**Strain along [001] under uniaxial stress as a control on the phonon-limited electron mobility at 300 K of ZnTe (zinc blende)**

Calculations with r2SCAN in VASP 6.6.1 serve to locate the strain along [001] under uniaxial stress at which ZnTe (zinc blende) reaches a phonon-limited electron mobility at 300 K of 1243 cm²/(V s), within 1 cm²/(V s). Mobilities combine HSE06 bands (VASP) with GGA electron–phonon couplings (Quantum ESPRESSO). Runs are possible at -1.2, 0, +1.2 and +2.4 % only, so the answer has to be one of these settings.

Starting at 0 %, the calculation gives 1230 cm²/(V s). Since the value is below the target and a single run gives no direction, a second run follows at +2.4 %, giving 1217 cm²/(V s). Reversing direction, the next run is made at −1.2 % and gives 1243 cm²/(V s). That result lies close enough to 1243 cm²/(V s), so no further run is needed.